The question addressed here is which strain along [111] under uniaxial stress yields a transverse strain of 0.133 % for C (diamond), within 0.010 %. It is answered by PBEsol calculations in Quantum ESPRESSO 7.5. Only the settings -2.4, -1.2, +1.2 and +2.4 % could be sampled in the runs.

Starting at −1.2 %, the calculation yields 0.066 %.

The last value was found to be too low. This points to the side of −2.4 %, because a crystal that is stretched in one direction usually shrinks across it, and a value of 0.139 % was obtained with that setting. At −2.4 %, the value of 0.139 % meets the target of 0.133 %, after two runs in total.